**Searching crystals of two elements for a given density**

This section searches 12 crystals of two elements for a density of 7.9 g/cm³, with a tolerance of 0.4 g/cm³. The calculations use r2SCAN in the unnamed code and proceed candidate by candidate.

The candidates and their known mean atomic masses appear in the table.

| candidate | structure | mean atomic mass (u) |
|---|---|---|
| TaN | P-6m2 | 97.48 |
| BP | I-4m2 | 20.89 |
| SnO2 | P4_2/mnm | 50.24 |
| Si7Ge | P-43m | 33.65 |
| MoSb2 | P6/mmm | 113.16 |
| SnO2 | Cmce | 50.24 |
| SiO2 | P2_13 | 20.03 |
| TaSi2 | cubic Laves | 79.04 |
| MoTe2 | Fm-3m | 117.05 |
| PbF2 | fluorite | 81.73 |
| CaPb3 | Cu3Au type | 165.42 |
| TaSn | P4/mmm | 149.83 |

Earlier work on crystals of two elements shows a common tendency. Those with the higher mean atomic mass mostly also have the higher density. The next candidate is chosen with this in mind.

A first calculation for TaN gives a density of 15.0 g/cm³. Since the value is too high, the next candidate should have a lower mean atomic mass. For SiO2 (20.03 u), the result is 2.2 g/cm³. Too low a result points to a crystal with a higher mean atomic mass. The choice is PbF2, with 81.73 u. It yields 7.8 g/cm³. This meets the target of 7.9 g/cm³ within the tolerance. The crystal sought has been found after three runs.